**Pressure as a control on the volume per atom of BAs (zinc blende)**

Using PBEsol in Quantum ESPRESSO, we searched for the pressure giving a volume per atom of 13.370 Å³ for BAs (zinc blende), to within 0.050 Å³. Runs were possible only at 0, 3, 6 and 12 GPa.

Starting at 0 GPa, we obtained 13.656 Å³. The value was too high. Since pressure lowers the volume per atom, the next run used 6 GPa, which gave 13.131 Å³. Following a straight line through the previous two runs to about 3.3 GPa, we ran at the nearest setting, 3 GPa, and obtained 13.381 Å³. This was within the tolerance, and the search ended after three runs.